We want the biaxial strain in the (001) plane at which the density of ZrTaCoSi2 (I-4m2) reaches 8.21 g/cm³, within 0.02 g/cm³, and we find it with PET-OMat-S calculations in UPET. The runs are limited to -3, -2, -1 and 0 %, and nothing in between.

At 0 %, our first calculation gives 8.14 g/cm³.

Right now we are too low. Here the physics helps: stretching a crystal usually lowers its density. That points us to -2 %, which gives 8.37 g/cm³.

A straight line through our last two results says about -0.6 %. We pick -1 %, the setting nearest to it, and get 8.25 g/cm³.

The target of 8.21 g/cm³ falls between the results for -1 % and 0 %, two neighbouring settings, but neither result lands within the tolerance. The closer one is -1 %, at 8.25 g/cm³. If we draw a straight line between the two results, it reaches 8.21 g/cm³ at about -0.6 %.